At which share of P replaced by As does the mean nearest-neighbour distance of B2PN (Cm) reach 1.6912 Å, within 0.0009 Å? Calculations with GFN1-xTB in tblite answer this. Only the settings 0, 33.3, 66.7 and 100 % are available for runs.

At 0 %, the first run yields 1.6877 Å.

The search started from an extreme setting. That run gave a value that was too low. All remaining settings therefore lie on one side. The next choice was 66.7 %, which gave 1.6988 Å.

Drawing a straight line through the last two results gives about 21 %. The run at 33.3 %, the nearest setting, yields 1.6911 Å.

This is close enough to the target of 1.6912 Å. The search stops here.